The shear strain between [001] and [110] is sought at which the maximum zone-centre phonon frequency without LO shift of TaC (zinc blende) comes to 648.57 cm⁻¹, to within 0.50 cm⁻¹. Runs use PET-MAD-S 1.6 with UPET 0.3.1. The entries for this crystal cover 0, +2.25, +4.5 and +6.75 % and no other settings.

Starting at 0 %, the run gives 638.97 cm⁻¹. A value below the target at the end of the range leaves only one direction open. The run with +2.25 % comes next and gives 642.84 cm⁻¹. The last step went the right way but not far enough, so +4.5 % is next. It gives 645.56 cm⁻¹. A straight line through the last two runs reaches the target at about +7.0 %. The nearest available setting, +6.75 %, gives 648.64 cm⁻¹. This is within the tolerance of the target, and the search ends after four runs.